Which biaxial strain in the (110) plane gives ZrHfSi2O8 (I-4m2) a volume per atom of 11.33 Å³? We accept results within 0.02 Å³. The calculations use MACE with MACE-MPA-0. The choice is limited to -2, -1, 0, +1 and +2 %. A run at a setting in between is not possible.

We begin with 0 % and obtain 11.18 Å³.

The last run gives a value that is too low. The next setting follows from the fact that stretching a crystal usually gives it more volume. It is +2 %, and it gives 11.37 Å³.

The target lies between the results at 0 % and +2 %. So we try +1 %, which lies between them. It gives 11.27 Å³.

The search ends without a match. The settings +1 % and +2 % are next to each other, and 11.33 Å³ lies between their results. Both miss the tolerance. +2 % comes closest, at 11.37 Å³. Linear interpolation between the two gives about +1.6 %.